At which biaxial strain in the (001) plane does the band gap of Zr2HfTiO8 (C222) come to 2.95 eV, within 0.01 eV? This is answered by LDA calculations carried out in VASP. Only -3, -2, -1 and 0 % are supported as settings for new runs.

A first run is made at -2 %, giving 2.90 eV.

The value is too low. To find which way to go, a run at -3 % is made, giving 2.84 eV.

From a straight line through the last two results, the target is expected at about -1.2 %. The run at -1 %, the nearest possible, gives 2.95 eV.

The target of 2.95 eV is thus met within the tolerance, and the search is concluded after three runs.